Using VASP 6.6.1 with r2SCAN, we search for the pressure at which the mean nearest-neighbour distance of TiAl2CoNi2 (Amm2) equals 2.405 Å to within 0.002 Å. The settings open to us are limited to 0, 4, 8 and 12 GPa, so only these can be considered.

The first run, at 8 GPa, gives 2.391 Å.

We know that pressure usually brings the atoms closer together. With the current value too low, this points to 4 GPa as the next setting, and the run there gives 2.404 Å. This is within the tolerance, so the search ends here.